Task: find the strain along [100] under uniaxial stress at which the mean nearest-neighbour distance of Nb2O5 (Cmmm) reaches 1.9474 Å, within 0.0008 Å. Each run calculates the mean nearest-neighbour distance with PBE in the unnamed code. Each run must use one of the following settings: -2.4, -1.2, 0, +1.2 and +2.4 %.

At +2.4 %, the first calculation gives 1.9520 Å. The current value is too high. Since stretching a crystal usually moves its atoms apart, the next run uses +1.2 %, which gives 1.9474 Å. With this result inside the tolerance, the search for 1.9474 Å is complete.